Which biaxial strain in the (11-20) plane gives TiTaAl10 (R-3) a volume per atom of 15.820 Å³, to within 0.020 Å³? We find out by calculating with r2SCAN in VASP 6.6.1. The settings we can actually compute are -1.5, -1, -0.5 and 0 %, and that is the full list.

The first run, at -1 %, gives 15.708 Å³.

Right now we are too low. Here the physics helps: stretching a crystal usually gives it more volume. That points us to -0.5 %, which gives 15.814 Å³. Close enough: the result sits within the tolerance, so the search ends here.